Strain along [100] under uniaxial stress required for a given volume per atom of TaP (I4_1md)

This search looks for the strain along [100] under uniaxial stress that gives TaP (I4_1md) a volume per atom of 15.31 Å³, allowing 0.01 Å³. All runs are done in UPET with PET-OMAD-S. Only the settings -4.5, -3, -1.5 and 0 % are accessible to the calculations.

A first calculation at 0 % gives 15.45 Å³. So far the result is too high. It is known that stretching a crystal usually gives it more volume. The next setting is therefore -3 %, and it yields 15.31 Å³. With this result inside the tolerance of the target, the search is complete.